# Search among crystals of four elements for a target mean nearest-neighbour distance

HSE03 calculations in the unnamed code are run one candidate at a time to find which of 10 crystals of four elements has a mean nearest-neighbour distance of 2.23 Å, within 0.03 Å.

Below, the known mean atomic mass is given for each candidate.

```
candidate	mean atomic mass (u)
Ga3InBSb5 (R3m)	94
Ti2Pd3MoGe3 (Amm2)	81
HfTi3CN3 (Pm-3m)	47
AgCSN (R3m)	41
HfNb3CN3 (Pm-3m)	64
HfTa3CN3 (Pm-3m)	97
Ga3InBAs5 (R3m)	71
Ti2Pd3WGe3 (Amm2)	91
AlNi2Cu3O6 (C2/m)	36
In2CuAu2Sb (R3m)	135
```

In earlier results for crystals of four elements, crystals with a higher mean atomic mass mostly show a larger mean nearest-neighbour distance, and the candidates are chosen accordingly.

The first candidate is AlNi2Cu3O6, with a mean nearest-neighbour distance of 1.85 Å. Ga3InBAs5 follows, as its mean atomic mass of 71 u is higher and the last result was too low. The result is 2.37 Å. Drawing a straight line through the last two results points to a mean atomic mass of about 62 u. HfNb3CN3, with 64 u, is nearest among those left and gives 2.22 Å. That value lies within the tolerance, and the search among crystals ends here after three runs.